**Choosing the pressure at which Al2SiO5 (P-1) attains a required band gap**

At which pressure does the band gap of Al2SiO5 (P-1) reach 5.66 eV, to within 0.02 eV? Calculations with PBEsol+D3 in SIESTA 5.4.2 are used to find out. The crystal structures had been relaxed beforehand with another method, r2SCAN. Calculations can be run only at the following settings: 0, 1.5, 3 and 4.5 GPa.

Starting at 3 GPa, we obtain 5.79 eV.

That is too high, and one run does not show which way to go, so a second run is made at 4.5 GPa. It gives 5.86 eV.

A straight line through the last two runs reaches the target at about 0.2 GPa. The nearest available setting is 0 GPa, which gives 5.63 eV.

As the target lies between the results for 0 GPa and 3 GPa, a run at 1.5 GPa, between them, comes next. It gives 5.71 eV.

Since 0 GPa and 1.5 GPa are adjacent settings whose results lie on opposite sides of 5.66 eV, and neither is close enough, no setting satisfies the tolerance. The best available is 0 GPa, which gives 5.63 eV. Linear interpolation suggests the target would lie at about 0.6 GPa.